The question is at what share of P replaced by As the band gap of Mg2PBr (P-6m2) equals 0.77 eV, give or take 0.01 eV. Each run is a PBEsol calculation in Quantum ESPRESSO. The choice is limited to 0, 33.3, 66.7 and 100 %. Settings in between can't be run.

At 66.7 %, the result is 0.60 eV.

That is too low. One run alone does not tell which way to go, so the next is at 33.3 %. It gives 0.68 eV.

That was the right way, though not far enough. A run further on, at 0 %, gives 0.78 eV.

Close enough to the target of 0.77 eV. The search ends after three runs.